This section finds the share of Cl replaced by Br at which Mg4AsCl5 (P-62m) has a band gap of 2.326 eV, within 0.040 eV. The runs use PBEsol in VASP 6.6.1. The calculations cover only the settings 0, 20, 60, 80 and 100 %.

The search starts at 60 %. This gives 1.984 eV. This is below the target. A second run, at 0 %, is needed to find the direction. It gives 2.474 eV. A linear estimate from the last two runs puts the target near 18 %. The closest available setting is 20 %, which gives 2.318 eV. This lies close enough to the target of 2.326 eV. The search stops after three runs.

Every run described so far appears in the table below, in the order in which it was done.

| share replaced (%) | band gap (eV) |
|---|---|
| 60 | 1.984 |
| 0 | 2.474 |
| 20 | 2.318 |